Finding a crystal with a given formation energy among crystals of space group P4/mbm that contain oxygen

The target is a formation energy of -3.12 eV/atom, with a tolerance of 0.10 eV/atom. There are 10 crystals of space group P4/mbm that contain oxygen to choose from. We calculate them one at a time, with r2SCAN in VASP 6.6.1.

For each candidate, the volume per atom has been calculated before. These values are collected below.

| candidate | volume per atom (Å³) |
|---|---|
| NaNbO3 | 11.863 |
| CrTeO6 | 12.101 |
| SrZrO3 | 14.001 |
| NaSbO3 | 11.504 |
| MoSO6 | 10.709 |
| Sr2MgWO6 | 12.684 |
| Sr2HfSnO6 | 13.451 |
| SrHfO3 | 13.624 |
| Sr2ZrSnO6 | 13.640 |
| LiTaO3 | 11.372 |

The volume per atom is a good guide here. For crystals of space group P4/mbm that contain oxygen, earlier results show that a larger volume per atom mostly means a lower formation energy. We choose candidates with this in mind.

Our first choice is LiTaO3. For it we obtain -2.87 eV/atom. The value lies above the target. The next candidate should have a larger volume per atom. NaSbO3 has 11.504 Å³, and it gives -1.78 eV/atom. The result for NaSbO3 moved away from the target. This goes against the rule of thumb. So the volume per atom is not all that counts. We continue the search. Since the value is too high, we move to a larger volume per atom and calculate Sr2MgWO6 (12.684 Å³), which yields -2.85 eV/atom. This result is too high. So we pick a crystal with a larger volume per atom. We choose Sr2HfSnO6, whose volume per atom is 13.451 Å³. It gives -3.13 eV/atom. This crystal is the one we wanted. The search ends after four runs.